The task is to find the biaxial strain in the (0001) plane at which the volume per atom of SiO2 (P6_222) reaches 13.913 Å³, to within 0.030 Å³. Calculations with MACE-MPA-0+D3(BJ) in MACE 0.3.16 are used to answer it. The settings that can be calculated are -3, -1.5, 0, +1.5 and +3 %. Values in between cannot be run.

A first calculation at 0 % yields 13.814 Å³. It is known that stretching a crystal usually gives it more volume. As the present value is too low, the next run uses +3 %, which returns 14.103 Å³.

The last two runs, joined by a straight line, point to about +1.0 %. The run at +1.5 %, the nearest available, gives 13.969 Å³. The bracketing settings 0 % and +1.5 % are neighbours, and neither brings the result within tolerance of the target, which is 13.913 Å³. Of the two, +1.5 % is closer, at 13.969 Å³. A linear fit between them meets the target at approximately +1.0 %.